How the pressure must be set to reach the wanted density of states near the Fermi level in ZnCu2PbSe4 (I-4)

Find the pressure that brings the density of states near the Fermi level of ZnCu2PbSe4 (I-4) to 0.28 states/eV per atom within 0.01 states/eV per atom. Calculations use PBEsol in the unnamed code. Only 0, 2, 4 and 6 GPa may be used as settings for the runs.

At 6 GPa the result is 0.23 states/eV per atom. Since the first run was already at an end of the range and came out too low, all remaining settings lie on one side. 2 GPa is next and gives 0.28 states/eV per atom. That is close enough to the target, so we stop here.